Which of 10 crystals that contain zinc has a minimum direct gap of 0.45 eV, within 0.09 eV? Candidates are calculated one by one with PBEsol in Quantum ESPRESSO.

Earlier calculations supply mean nearest-neighbour distance for all candidates, listed below.

\begin{tabular}{lrr}
\hline
candidate & structure & mean nearest-neighbour distance (Å) \\
\hline
ZnBeHg2Te4 & Pmm2 & 2.5884 \\
Zn3BeS4 & P3m1 & 2.2334 \\
Zn6Cd2SeS7 & P3m1 & 2.3509 \\
VZn2AsO7 & C2/m & 1.7807 \\
LiZn5O3F5 & R3m & 1.9764 \\
KZnSb & P6\_3mc & 2.8785 \\
ZnBeTe2 & P3m1 & 2.4859 \\
Zn3HgSe4 & Pm & 2.4608 \\
MgZnSeS & Pmm2 & 2.3973 \\
MgZnO2 & Pmmn & 2.1061 \\
\hline
\end{tabular}

Among crystals that contain zinc, earlier results link a larger mean nearest-neighbour distance to a smaller minimum direct gap in most cases. The search uses this to pick the next candidate.

Starting with MgZnSeS, the minimum direct gap comes out as 1.97 eV. The result is above target, so KZnSb, with a larger mean nearest-neighbour distance of 2.8785 Å, is next. It gives 0.31 eV. This lies below the target. A crystal with a smaller mean nearest-neighbour distance is tried next: ZnBeHg2Te4, at 2.5884 Å. The result is 0.39 eV. Match found after three runs: this is the crystal that was sought.